The biaxial strain in the (001) plane at which the strain normal to the plane of SiC (I-4m2) reaches -1.38 %, within 0.20 %, was determined from PET-OMAD-S calculations performed with UPET 0.3.1. The search is limited to the values -2, -1, +1 and +2 %, at which calculations can be performed.

The search was started at +2 %, where -1.76 % was found. The value obtained so far was too low. Since a crystal that is stretched in a plane usually gets thinner across it, the search moved to -1 %, which gave 1.15 %. As the results at -1 % and +2 % enclose the target, the next calculation was carried out at +1 %, which gave -0.85 %. Although the target of -1.38 % is bracketed by the results for the neighbouring settings +1 % and +2 %, both deviate from it by more than the tolerance. The best agreement is found for +2 %, with -1.76 %. By linear interpolation, the target would be reached at roughly +1.6 %.